Among 14 films with (11-20) faces, one with an ionisation energy within 0.090 eV of 5.383 eV is sought. Calculations with PBE in CP2K are run for one candidate at a time. Before these calculations, the crystal structures had been relaxed with PBEsol.

Each candidate's band gap comes from earlier calculations and is shown in the following table.

<table>
<tr><th>candidate</th><th>crystal structure</th><th>film</th><th>band gap (eV)</th></tr>
<tr><td>AlBN2(11-20)</td><td>P3m1</td><td>4.3 Å</td><td>1.84</td></tr>
<tr><td>MgGaInO4(11-20)</td><td>R3m</td><td>5.0 Å</td><td>1.64</td></tr>
<tr><td>Pb2SeS(11-20)</td><td>R-3m</td><td>4.2 Å</td><td>1.65</td></tr>
<tr><td>GeSnTe2(11-20)</td><td>R3m</td><td>10.7 Å</td><td>0.38</td></tr>
<tr><td>Li2HCl(11-20)</td><td>R-3m</td><td>15.0 Å</td><td>3.87</td></tr>
<tr><td>TiZnO3(11-20)</td><td>R-3</td><td>5.1 Å</td><td>2.81</td></tr>
<tr><td>Sc3InN4(11-20)</td><td>R-3m</td><td>6.4 Å</td><td>1.00</td></tr>
<tr><td>Al3Ga2As3P2(11-20)</td><td>R3m</td><td>5.9 Å</td><td>0.32</td></tr>
<tr><td>Ga4SbAsP2(11-20)</td><td>R3m</td><td>10.0 Å</td><td>0.64</td></tr>
<tr><td>GaInSbAs(11-20)</td><td>R3m</td><td>6.5 Å</td><td>0.21</td></tr>
<tr><td>AlGaIn2O6(11-20)</td><td>R-3</td><td>5.3 Å</td><td>1.55</td></tr>
<tr><td>AlGaAsN(11-20)</td><td>P3m1</td><td>3.6 Å</td><td>2.28</td></tr>
<tr><td>Si3Ge(11-20)</td><td>R3m</td><td>9.7 Å, H-capped</td><td>1.16</td></tr>
<tr><td>ZnHgSeS(11-20)</td><td>R3m</td><td>8.1 Å</td><td>1.25</td></tr>
</table>

Guided by earlier results for films with (11-20) faces, the search assumes that a larger band gap mostly means a higher ionisation energy.

The search begins with AlBN2(11-20), which gives 4.919 eV. With the result too low, AlGaAsN(11-20) follows, having a larger band gap of 2.28 eV. It gives 5.359 eV. That makes it the crystal sought, and the search stops after two runs.